Among 12 crystals that contain calcium, we looked for a shear modulus of 25.0 GPa, within 1.0 GPa. The shear modulus was computed with PBE in SIESTA 5.4.2 for one candidate at a time.

For each candidate, the formation energy is known from earlier calculations, as shown in the following table.

```
candidate     structure  formation energy (eV/atom)
Sr3Ca4La          Im-3m                      0.0254
CaCuO2           P4/mmm                     -1.8452
Sr2Ca2AsPBr2     I4/mmm                     -1.6101
SrCa4La3          Im-3m                      0.0702
CaMn2AsP           P3m1                     -0.6703
Ca4Li2CdHg         R-3m                     -0.2663
Ca3P4              Fdd2                     -1.0274
CaCdGeSe3           P-6                     -0.7116
CaAuAs         P6_3/mmc                     -0.8699
CaZnO2            P-6m2                     -2.1250
CaLiAlAg          F-43m                     -0.1955
CaSc2CO2         I4/mmm                     -2.0862
```

The choice of candidates followed a trend from earlier results for crystals that contain calcium. In these, the shear modulus mostly falls as the formation energy rises.

CaMn2AsP was calculated first. It gives 36.2 GPa.

The value is too high. The next candidate, CaLiAlAg, has a higher formation energy of -0.1955 eV/atom and gives 11.1 GPa.

The linear estimate for the formation energy is -0.4584 eV/atom. Among those left, Ca4Li2CdHg is closest, at -0.2663 eV/atom. Its value is 15.0 GPa.

The search ends here with no result. The formation energy sought lies between -0.6703 eV/atom and -0.2663 eV/atom, as follows from the computed values and the search rule. None of the uncomputed candidates falls in this window. The closest result remains that of Ca4Li2CdHg, at 15.0 GPa, against a target of 25.0 GPa.